This section seeks the strain along [0001] under uniaxial stress that brings the mean nearest-neighbour distance of MgZn3O4 (P3m1) to 1.979 Å, within 0.001 Å. The calculations are done with PBEsol in VASP. Within this work, runs are possible at 0, +1.5, +3 and +4.5 % and at no other settings.

A first run is made at 0 % and gives 1.973 Å. It is known that stretching a crystal usually moves its atoms apart. With the present value too low, the next run therefore uses +3 %, which yields 1.979 Å. The tolerance is satisfied at this point, which concludes the search.